Our task is to find the share of Cl replaced by H for which the density of NaCl (rock salt) comes to 2.001 g/cm³, allowing a deviation of 0.040 g/cm³. The calculations are done with PET-OMAD-S in UPET. Keep in mind that the search is limited to the settings 0, 25, 50, 75 and 100 %, because runs can only be carried out at these.

A first run at 0 % returns 2.198 g/cm³. We started at the edge of the range of settings. That result was too high, which left only the settings on one side as candidates. Of these, 50 % came next, with a result of 1.760 g/cm³. A linear estimate from the last two runs puts the target at roughly 22 %. The nearest setting available is 25 %, and the run there yields 1.980 g/cm³. This result meets the target within the tolerance, so we stopped the search at this point.